At which share of Ge replaced by Si does the lattice parameter a of Ge (diamond) reach 5.578 Å, within 0.010 Å? Calculations with PW91 in GPAW can answer this. Runs were possible at a fixed set of settings only. These were 0, 37.5, 50, 75 and 100 %.

A first calculation at 100 % gives 5.471 Å. A value that is too low at an end of the range leaves just one direction to go. So the search moves to 75 %. This run gives 5.537 Å. Fitting a straight line to the last two runs gives about 59 %. So the next run is at 50 %. It gives 5.608 Å. So the search stops here. The results for 50 % and 75 %, which are neighbours, enclose 5.578 Å. Still, neither is within the tolerance. The closer result belongs to 50 %: 5.608 Å. A straight line between the two would meet the target at about 61 %.